Selection of a crystal by maximum zone-centre phonon frequency without LO shift from crystals that contain tin

To find which of 11 crystals that contain tin reaches a maximum zone-centre phonon frequency without LO shift of 239.85 cm⁻¹ to within 20.00 cm⁻¹, candidates were calculated in turn using PET-OMat-S as implemented in UPET.

The following table lists the candidates with their previously known mean atomic masses.

| candidate | structure | mean atomic mass (u) |
|---|---|---|
| ZrSnO4 | Cmmm | 45.7 |
| PdSn | NiAs type | 112.6 |
| HfGe2Sn | R3m | 110.6 |
| ZnGa2SnN4 | I-42m | 47.4 |
| YMgAuSn | F-43m | 107.2 |
| CoNiSn2 | Pnnm | 88.8 |
| CuPdSn | I4/mmm | 96.2 |
| NiAg5Sn2 | Pm | 104.4 |
| InCuAg4Sn2 | Pm | 105.9 |
| Au2PdSn | Heusler | 154.8 |
| NiSnAs2 | R3m | 81.8 |

For crystals that contain tin, earlier calculations indicate that the maximum zone-centre phonon frequency without LO shift is mostly lower where the mean atomic mass is higher. The search made use of this.

For Au2PdSn, the first crystal calculated, the maximum zone-centre phonon frequency without LO shift is 121.06 cm⁻¹. Too low a value calls for a lower mean atomic mass, so PdSn, with 112.6 u, follows and gives 201.36 cm⁻¹. Drawing a straight line through the last two points suggests a mean atomic mass of roughly 92.4 u, and CoNiSn2, at 88.8 u, is the closest candidate left. Its value is 241.27 cm⁻¹. Its result meets the target of 239.85 cm⁻¹ within the tolerance, which identifies it as the crystal sought.